Volume per atom across crystals of three elements: finding a match to the target

The question is which of 10 crystals of three elements has a volume per atom of 33.6 Å³, within 0.7 Å³. The volume per atom is calculated for one candidate at a time with PBE in Quantum ESPRESSO. The mean atomic mass, known beforehand for all candidates, is given in the table below.

<table>
<tr><th>candidate</th><th>structure</th><th>mean atomic mass (u)</th></tr>
<tr><td>Nb4AlC3</td><td>P6_3/mmc</td><td>54.33</td></tr>
<tr><td>LaAl2Pb2</td><td>P-3m1</td><td>121.45</td></tr>
<tr><td>TaVN</td><td>P3m1</td><td>81.97</td></tr>
<tr><td>HfCrC2</td><td>R-3m</td><td>63.63</td></tr>
<tr><td>Na2BrCl</td><td>R-3m</td><td>40.33</td></tr>
<tr><td>GeSn3O8</td><td>P-4m2</td><td>46.40</td></tr>
<tr><td>Ge2SiN4</td><td>Imma</td><td>32.77</td></tr>
<tr><td>NaAgCl2</td><td>P3m1</td><td>50.44</td></tr>
<tr><td>LiFeF4</td><td>Cmmm</td><td>23.13</td></tr>
<tr><td>HgZnTe2</td><td>P3m1</td><td>130.29</td></tr>
</table>

Among crystals of three elements, earlier results indicate that a higher mean atomic mass usually goes with a larger volume per atom. That trend is used to guide the search. First up is Ge2SiN4, with a result of 9.6 Å³. The result is too low, so a crystal whose mean atomic mass is higher comes next. That is HgZnTe2 (130.29 u), which gives 33.2 Å³. This is the one we were after, which ends the search after two runs.